# Searching films with (110) faces that contain tungsten for a wanted surface energy

Problem: which of 10 films with (110) faces that contain tungsten has a surface energy of 3.13 J/m², to within 0.04 J/m²? We calculate the surface energy with PBEsol in VASP 6.6.1, one candidate at a time.

Before starting, it helps to collect what earlier calculations tell us about the mean nearest-neighbour distance of each candidate:

\begin{tabular}{lrrr}
\hline
candidate & crystal structure & film & mean nearest-neighbour distance (Å) \\
\hline
WMoSi3Ge(110) & P4mm & 9.1 Å & 2.5284 \\
BaWO4(110) & I4\_1/amd & 5.7 Å & 1.9233 \\
WP(110) & I4\_1md & 3.4 Å & 2.3825 \\
WMoSi4(110) & P4/mmm & 4.5 Å & 2.5179 \\
WMoN(110) & I4\_1md & 6.0 Å & 1.9948 \\
WSi2(110) & I4/mmm & 6.8 Å & 2.5300 \\
NiW(110) & P4/mmm & 9.4 Å & 2.5482 \\
TiCuRuW(110) & P4mm & 8.8 Å & 2.5262 \\
W3Mo4(110) & C2/m & 12.9 Å & 2.6332 \\
WMo3(110) & P4/mmm & 4.4 Å & 2.5457 \\
\hline
\end{tabular}

Previous results for films with (110) faces that contain tungsten indicate that the surface energy is mostly higher when the mean nearest-neighbour distance is larger. That helps us choose among the candidates.

Our first candidate, WMoSi3Ge(110), gives 2.32 J/m².

As the value falls short of the target, the next candidate is chosen with a larger mean nearest-neighbour distance. This is W3Mo4(110) (2.6332 Å), which yields 3.48 J/m².

The linear estimate through the last two points is a mean nearest-neighbour distance of about 2.6016 Å. We calculate NiW(110), whose mean nearest-neighbour distance of 2.5482 Å is closest, and get 3.10 J/m².

This is the crystal that meets the target of 3.13 J/m², so the search is complete.